## A numerical search through crystals of three elements for a wanted band gap

The question is which of 10 crystals of three elements has a band gap of 5.15 eV, within 0.10 eV. I calculate the band gap for one candidate at a time with HSE06@PBE in GPAW. For the structures, I used those obtained earlier by relaxation with PBEsol. I use the known mean atomic mass of each candidate, given in this table:

```
candidate          mean atomic mass (u)
Cd2As3I (C2/c)                       96
Zr3Si3N8 (R3)                        34
GaInO3 (R3c)                         47
Al8As7P (P3m1)                       48
Al7InN8 (Cmmm)                       26
LiTaO3 (R3c)                         47
CdCN2 (R-3m)                         38
Ag2SeBr6 (Fm-3m)                     86
Ba2OsH6 (Fm-3m)                      52
Mg8Se5S3 (I4/mmm)                    43
```

Guide for the search: among crystals of three elements, earlier results show that a higher mean atomic mass mostly comes with a smaller band gap.

I begin with Al8As7P and obtain a band gap of 2.38 eV. The value is below the target. I move to Al7InN8, whose mean atomic mass is lower (26 u), and obtain 5.11 eV. With this crystal the target is met, and I end the search after two runs.